# W5Mo2N7 (P-6m2): strain along [0001] under uniaxial stress required for a given mean nearest-neighbour distance

This report covers a search for the strain along [0001] under uniaxial stress that gives W5Mo2N7 (P-6m2) a mean nearest-neighbour distance of 2.1648 Å within 0.0006 Å, based on r2SCAN calculations in VASP. No settings other than -2, -1, 0, +1 and +2 % can be run.

Run 1 at 0 %: 2.1714 Å. The result so far is too high, and stretching a crystal usually moves its atoms apart. On that basis the search continues with -1 %, which returns 2.1682 Å. By a linear estimate the target lies at about -2.1 %. The nearest setting, -2 %, is run next and gives 2.1650 Å. This meets the target: at -2 % the value is 2.1650 Å, after three runs.

The runs described above are listed below in the order in which they were carried out.

<table>
<tr><th>strain (%)</th><th>mean nearest-neighbour distance (Å)</th></tr>
<tr><td>0</td><td>2.1714</td></tr>
<tr><td>-1</td><td>2.1682</td></tr>
<tr><td>-2</td><td>2.1650</td></tr>
</table>